### Finding the biaxial strain in the (100) plane that gives YSc4Al2N7 (I4mm) the wanted volume per atom

For YSc4Al2N7 (I4mm) we search for the biaxial strain in the (100) plane that gives a volume per atom of 11.01 Å³ within 0.02 Å³. Each run is a SevenNet-l3i5 calculation in SevenNet. The setup allows runs at -2.4, -1.6, -0.8 and 0 % and at nothing in between.

At 0 % the result is 11.37 Å³. Our last value was too high, and since stretching a crystal usually gives it more volume, we know where to look next. The run at −1.6 % gives 11.14 Å³.

The linear estimate from the two latest results is about −2.50 %. At −2.4 %, the nearest available setting, the result is 11.01 Å³. This is within the tolerance, and the search is complete after three runs.